Candidate crystals of space group I4/mmm that contain tungsten for a prescribed maximum zone-centre phonon frequency without LO shift

Which of 9 crystals of space group I4/mmm that contain tungsten has a maximum zone-centre phonon frequency without LO shift of 285.5 cm⁻¹, within 4.0 cm⁻¹? Calculations with PBEsol in Quantum ESPRESSO are run for one candidate at a time. The table below lists the mean nearest-neighbour distance for each candidate. These values come from earlier calculations.

| candidate | mean nearest-neighbour distance (Å) |
|---|---|
| TaNb2W5 | 2.7654 |
| WSi2 | 2.5939 |
| TaW5Mo2 | 2.7381 |
| TiW2 | 2.6978 |
| W2Mo | 2.7223 |
| NbW2 | 2.7435 |
| Nb2W3 | 2.7529 |
| TaW2 | 2.7419 |
| Al3W2 | 2.6458 |

Among crystals of space group I4/mmm that contain tungsten, a larger mean nearest-neighbour distance mostly goes with a smaller value of the maximum zone-centre phonon frequency without LO shift, according to earlier results. The search uses this relation.

TaW5Mo2 is calculated first. The result is 261.9 cm⁻¹. Since the result is too low, a candidate with a smaller mean nearest-neighbour distance is chosen. TiW2 has a mean nearest-neighbour distance of 2.6978 Å and gives 268.3 cm⁻¹. The result is below the target. Moving to a smaller mean nearest-neighbour distance leads to Al3W2, whose mean nearest-neighbour distance is 2.6458 Å. The calculation gives 356.0 cm⁻¹. The search ends without a match. The results so far and the rule that guided the search put the mean nearest-neighbour distance of the wanted crystal between 2.6458 Å and 2.6978 Å. None of the untried candidates falls in that range. The closest result was that of TiW2, at 268.3 cm⁻¹.